Calculations with r2SCAN+D3(BJ) in VASP are made for one candidate at a time to find which of 9 crystals that contain aluminium has a band gap of 3.87 eV to within 0.07 eV. The geometries were taken from a previous relaxation with PBE.

The mean atomic mass is already known for all candidates and is listed as follows.

| candidate | structure | mean atomic mass (u) |
|---|---|---|
| AlB5N6 | P3m1 | 14 |
| AlGaIn2As4 | P3m1 | 78 |
| Al3BSb3As | R3m | 66 |
| AlGaSbAs | R3m | 73 |
| AlGaIn2N4 | P3m1 | 48 |
| AlGaIn2Sb4 | P3m1 | 102 |
| Ga3AlN4 | R-3m | 37 |
| AlInSbN | Pmm2 | 69 |
| AlGaIn2P4 | P3m1 | 56 |

Earlier results for crystals that contain aluminium show that those with a higher mean atomic mass mostly have a smaller band gap. This guides the choice of candidates.

Run 1: AlGaIn2P4, 1.03 eV. Too low. Moving to a lower mean atomic mass, AlB5N6 (14 u) is calculated and yields 3.87 eV. That matches the target of 3.87 eV, so this crystal is the one sought. The search is complete after two runs.